The search determines the pressure at which the density of AlGaB2N4 (R3m) reaches 4.40 g/cm³ to within 0.01 g/cm³, using r2SCAN-L calculations in VASP 6.6.1. Results are available solely for 0, 3, 6 and 9 GPa.

Initially, at 9 GPa, the value is 4.44 g/cm³.

The result is too high, and because pressure raises the density, the correction points toward 6 GPa. The run there gives 4.40 g/cm³.

This meets the target within the tolerance and concludes the search.